We now ask which of 12 films that contain oxygen has a band gap of 3.40 eV, within 0.10 eV. The band gap is calculated with PBE in SIESTA, one candidate at a time. Before starting, it helps to recall the mean nearest-neighbour distance of the candidates, known from earlier calculations:

| candidate | crystal structure | film | mean nearest-neighbour distance (Å) |
|---|---|---|---|
| La2Si3N4O3(100) | P-42_1m | 3.9 Å | 1.819 |
| SiO2(0001) | P3_121 | 5.5 Å | 1.598 |
| Ba6Ca4Pd5O15(100) | – | 10 Å, Ca at the surface | 2.195 |
| HfTiO4(100) | P-42_1m | 4.8 Å | 1.868 |
| LaCuO2(11-20) | R-3m | 3.8 Å | 1.923 |
| BeO(11-20) | wurtzite | 10.8 Å | 1.618 |
| MgZn2CdO4(010) | Amm2 | 8.0 Å | 1.871 |
| MgO(001) | rock salt | 4.2 Å | 2.132 |
| Mg2CdO3(110) | I4/mmm | 8.9 Å | 2.156 |
| Sc2Se2O(0001) | – | 7 Å, Se at the surface | 2.425 |
| IrO2(100) | rutile | 6.7 Å | 1.966 |
| MgZn2O3(001) | Immm | 18.0 Å | 2.115 |

For films that contain oxygen, earlier results suggest a simple trend: the mean nearest-neighbour distance and the band gap tend to move in opposite directions, so a larger mean nearest-neighbour distance mostly means a smaller band gap. We let this trend guide the search.

Our starting candidate is Sc2Se2O(0001). Its band gap turns out to be 0.00 eV. The result is below the target. We therefore choose a candidate with a smaller mean nearest-neighbour distance, namely IrO2(100) at 1.966 Å, and obtain 0.00 eV. Since the value is too low, the next candidate should have a smaller mean nearest-neighbour distance. We take SiO2(0001), with 1.598 Å, which gives 3.44 eV. That matches the target of 3.40 eV, so this is the crystal we wanted, and the search is complete after three runs.